Adjusting biaxial strain in the (001) plane in Li2GaRh (F-43m) until the volume per atom matches the target

Question for this entry: at which biaxial strain in the (001) plane does the volume per atom of Li2GaRh (F-43m) come to 13.093 Å³ (within 0.030 Å³)? I answer it with PBEsol runs in VASP 6.6.1. My runs have to be done at one of -3, -1.5, 0, +1.5 and +3 %.

Run 1 at 0 %: 12.931 Å³. The current value is too low, and stretching a crystal usually gives it more volume. That points me to +3 %, which came out at 13.243 Å³.

The last two runs, joined by a straight line, point to about +1.6 %. The closest I can take is +1.5 %, which gives 13.084 Å³. That meets the target: +1.5 % gives 13.084 Å³, after three runs in total.